# Among crystals that contain magnesium, a crystal with the wanted band gap

This section searches 12 crystals that contain magnesium for one whose band gap is 0.601 eV, within 0.080 eV. Each candidate is calculated in turn with PBE in VASP 6.6.1. For each candidate, the formation energy is already known from earlier calculations and is given below.

```
candidate    structure  formation energy (eV/atom)
Mg2SnSe3         P-3m1                     −0.9330
Mg2ZnCu3          R-3m                     −0.1755
Mg5ZnO6           P31m                     −2.4597
MgZnO2            Ama2                     −2.0349
MgSnO3          I4/mcm                     −1.7358
MgZn3Sn2O8          Pm                     −1.6737
CaMg2HgSe4         R3m                     −1.0779
MgCd2SnO4         Amm2                     −1.3590
Mg3SeS2          P-3m1                     −1.3573
MgZn2Hg2S5        Imm2                     −0.6390
MgVAsP           P-6m2                     −0.4342
Mg2BeCd2Te5        R3m                     −0.5457
```

Since earlier results for crystals that contain magnesium show that those with a higher formation energy mostly have a smaller band gap, the formation energy of each candidate offered a guide to where its band gap would lie.

The first candidate is MgVAsP, and its band gap comes out as 0.000 eV. The result lies below the target. The next candidate therefore has a lower formation energy: Mg2SnSe3, at −0.9330 eV/atom, which gives 0.656 eV. This is the crystal sought, since its result meets the target of 0.601 eV.